## Setting the biaxial strain in the (001) plane so that Si5GeN8 (Pm) has the required mean nearest-neighbour distance

Task: determine the biaxial strain in the (001) plane for which the mean nearest-neighbour distance of Si5GeN8 (Pm) equals 1.7780 Å to within 0.0006 Å, using GFN1-xTB calculations in tblite 0.8.0. Restrict the search to 0, +1, +2 and +3 %, since these are the only settings at which runs can be carried out.

Starting at 0 %, the calculation gives 1.7739 Å.

At present the value is too low. It is known that stretching a crystal usually moves its atoms apart, so the search moves to +2 %. This gives 1.7820 Å.

A straight line through the last two runs reaches the target at about +1.0 %. The nearest available setting is +1 %, which gives 1.7782 Å.

That is close enough to the target, so we stop here.

All the runs mentioned so far are given in the table below, in the order of calculation.

| strain (%) | mean nearest-neighbour distance (Å) |
|---|---|
| 0 | 1.7739 |
| 2 | 1.7820 |
| 1 | 1.7782 |